**Finding the shear strain between [110] and [001] that gives CdSiAs2 (I-42d) the band gap I want**

Which shear strain between [110] and [001] brings the band gap of CdSiAs2 (I-42d) to 1.068 eV, within 0.007 eV, can be answered with r2SCAN calculations in the unnamed plane-wave code, and that is what was done here. The choice is restricted to 0, +1.5, +3 and +4.5 %, since those are the only settings at which runs can be made.

The first run, at +4.5 %, gives 0.942 eV. The first run used the setting at the very end of the range, and its result was too low, so the search continued with the settings on the only side left, beginning with +3 %. It gave 1.018 eV. Drawing a straight line through the two most recent points puts the target near +2.0 %, so the next run is at +1.5 %, the closest setting available, and it yields 1.070 eV. That meets the target: at +1.5 % the value is 1.070 eV, after three runs in total.